Finding the strain along [100] under uniaxial stress that gives Si2GeO6 (C222) a chosen volume per atom

For Si2GeO6 (C222), the volume per atom depends on the strain along [100] under uniaxial stress. The search seeks a volume per atom of 14.580 Å³, within 0.004 Å³. The calculations use the unnamed code with PBEsol. The possible settings are -1, -0.5, 0, +0.5 and +1 %. Values between them were not calculated.

A first calculation at 0 % yields 14.625 Å³. The last result was too high. In general, stretching a crystal usually gives it more volume. This led to -0.5 % as the next setting, with a result of 14.604 Å³.

The last two runs define a straight line. It meets the target at about -1.07 %. The next run is at -1 %, the nearest setting. The result is 14.581 Å³. This is close enough to the target. The search took three runs in all.